Suppose we need the Poisson's ratio of SiC (wurtzite) to be 0.1916, within 0.0030. Calculations with PBEsol in Quantum ESPRESSO tell us which pressure achieves this. Calculations are available only at the following settings: 0, 5, 10 and 20 GPa.

A first calculation at 0 GPa yields 0.1753.

The opening run was placed at the edge of the range of settings. Its result fell short of the target, which leaves only the settings on one side to explore. Moving to 5 GPa gives 0.1915.

The result lies within the tolerance of the target value, so no further runs are needed.